## Finding the pressure at which Pb2TeS (P4/nmm) reaches a target minimum direct gap

The aim is to find the pressure at which Pb2TeS (P4/nmm) has a minimum direct gap of 0.341 eV, to within 0.010 eV. I use r2SCAN in VASP 6.6.1. The settings I can compute are limited to 0, 1.5, 3 and 4.5 GPa.

The first run, at 1.5 GPa, gives 0.478 eV.
Too high so far. I probe 0 GPa to see which way the value moves, and obtain 0.555 eV.
Drawing a straight line through the last two results puts the target near 4.2 GPa. At 4.5 GPa, the nearest setting, I obtain 0.335 eV.
The value is close enough to 0.341 eV, so I end the search after three runs.

Table of runs, in order of execution:

```
pressure (GPa)  minimum direct gap (eV)
1.5                               0.478
0                                 0.555
4.5                               0.335
```